**Which of the crystals of space group Pm has the band gap we want?**

Among 15 crystals of space group Pm, which one has a band gap of 4.03 eV, within 0.10 eV? I find out with PBE0@PBE calculations in GPAW, one crystal at a time. The crystal structures come from an earlier relaxation with r2SCAN. Below is the mean atomic mass of all candidates, known before the search.

| candidate | mean atomic mass (u) |
|---|---|
| BaCaZrHfO6 | 54.3 |
| Rb2Y2S3O | 57.6 |
| GaIn3P4 | 67.3 |
| SiGe2SnO8 | 35.0 |
| Al3GaP4 | 34.3 |
| MgZn2CdO4 | 41.4 |
| Si2GeSn3N8 | 42.6 |
| MgZn3Se3S | 61.2 |
| ZrWO5 | 50.7 |
| Al5Ga3N8 | 28.5 |
| Y2Tl2S3O | 87.3 |
| Al3InN4 | 31.5 |
| MgZn3O4 | 35.6 |
| Al3InP4 | 40.0 |
| Al3InAs4 | 61.9 |

Earlier results for crystals of space group Pm show that those with a higher mean atomic mass mostly have a smaller band gap. I use this to choose the next candidate. I begin the search with Al5Ga3N8 and obtain 5.28 eV. Since the value is too high, I move to ZrWO5, whose mean atomic mass is higher at 50.7 u. The result is 3.02 eV. By a straight line through the two latest results, the target should lie at a mean atomic mass near 40.8 u. The remaining crystal closest to this is MgZn2CdO4 (41.4 u). Its result is 3.05 eV. This is too low, so I take a crystal with a lower mean atomic mass next: Al3InN4, whose mean atomic mass is 31.5 u. It gives 4.00 eV. So this crystal is the one I wanted, and I stop here.